Target for CdCN2 (R-3m): minimum direct gap of 2.551 eV, tolerance 0.020 eV. The setting varied is pressure. Calculations use PBEsol in VASP 6.6.1. Only 0, 5, 10 and 20 GPa are open for calculation.

First run at 0 GPa gives 2.370 eV. Run one sat at the edge of the available settings and came out too low. With one side left to search, 5 GPa is next. Result: 2.509 eV. The step went the right way but too little. At 20 GPa the result is 2.801 eV. Between 5 GPa and 20 GPa the target is crossed, so 10 GPa is tried: 2.620 eV. 5 GPa and 10 GPa are adjacent settings whose results enclose 2.551 eV. Neither is within tolerance, so the search stops without a match. 5 GPa is nearer, at 2.509 eV. By linear interpolation the target would be reached at about 6.9 GPa.